Among 13 crystals of space group P6/mmm, one with a Debye temperature of 672.4 K is sought. The tolerance is 20.0 K. Calculations use PBE in the unnamed plane-wave code and cover one candidate per run.

For each candidate, the mean nearest-neighbour distance was calculated earlier. The table below collects these values.

| candidate | mean nearest-neighbour distance (Å) |
|---|---|
| MgB2 | 2.0177 |
| ZrHfBe10 | 2.2385 |
| HfBe5 | 2.2345 |
| CaNi5 | 2.5001 |
| CaPd5 | 2.7556 |
| Zr3NbB8 | 2.0472 |
| CaCu5 | 2.5815 |
| CdCo6Ge6 | 2.4550 |
| LaLuRh6B4 | 2.3622 |
| MoO3 | 1.9095 |
| ZrBe5 | 2.2497 |
| HfB2 | 2.0499 |
| WO3 | 1.9145 |

The choice of candidates relies on earlier results for crystals of space group P6/mmm. There, the Debye temperature mostly falls as the mean nearest-neighbour distance rises. Those with a larger mean nearest-neighbour distance mostly have a lower Debye temperature.

CdCo6Ge6 is calculated first. It gives 386.6 K. The value lies below the target. So the next candidate should have a smaller mean nearest-neighbour distance. Zr3NbB8 is chosen, at 2.0472 Å. Its result is 903.5 K. The last two results define a straight line. It reaches the target near a mean nearest-neighbour distance of 2.2295 Å. HfBe5 is the nearest candidate left, at 2.2345 Å. It gives 675.3 K. This crystal matches the target of 672.4 K. The search is complete after three runs.